## How the biaxial strain in the (010) plane sets the volume per atom of Fe4PdPt3 (Cmmm)

Using VASP with PBE, we search for the biaxial strain in the (010) plane at which the volume per atom of Fe4PdPt3 (Cmmm) equals 14.041 Å³ to within 0.010 Å³. Calculations can be run only at the settings -0.5, 0, +0.5 and +1 %.

The first run, at 0 %, gives 13.949 Å³.

The result is too low. Physics helps with the next choice here: stretching a crystal usually gives it more volume. Following this, we move to +1 %, which gives 14.147 Å³.

By a linear estimate through the last two runs, the target lies near +0.46 %. The run at +0.5 %, the nearest available setting, gives 14.046 Å³.

This is within the tolerance, so the search ends here.